**Crystals of space group P-6m2 that contain phosphorus: search for a prescribed density of states near the Fermi level**

From a set of 10 crystals of space group P-6m2 that contain phosphorus, a crystal with a density of states near the Fermi level of 0.37 states/eV per atom is sought, with a tolerance of 0.02 states/eV per atom. The density of states near the Fermi level is computed for one candidate at a time using PBE in VASP 6.6.1.

Earlier calculations provide the volume per atom for every candidate, as summarised in the following table.

```
candidate  volume per atom (Å³)
Be3InBi2P                 22.21
Mo2PN                     12.23
Cd3BiAs2P                 31.35
Ti2P4Te                   24.72
Be3TlBi2P                 22.49
Be3AlBi2P                 20.11
Ni2PI                     17.07
Cr2BiP                    18.34
Nb4PC2S                   13.72
SrPbP                     29.97
```

For crystals of space group P-6m2 that contain phosphorus, previous results indicate that the density of states near the Fermi level is mostly lower where the volume per atom is larger. The next candidate is chosen on this basis.

Starting with Mo2PN, the result obtained is 0.65 states/eV per atom. As the result is too high, a candidate with a larger volume per atom is taken next. For Be3InBi2P (22.21 Å³), the calculation gives 0.36 states/eV per atom. With this result the search is complete after two runs. The crystal matches 0.37 states/eV per atom within the tolerance.